Solving for the pressure at which Sn2AsI (R-3m) reaches a target density

We seek the pressure at which Sn2AsI (R-3m) has a density of 6.3 g/cm³, within 0.1 g/cm³. The calculations use vdW-DF-cx in VASP. The search is limited to the settings 0, 1.5, 3 and 6 GPa.

The search begins at 0 GPa. This gives 6.1 g/cm³. The value so far is too low. We know that pressure raises the density. The next setting is therefore 1.5 GPa. It gives 6.3 g/cm³. This is close enough. The search is complete after two runs.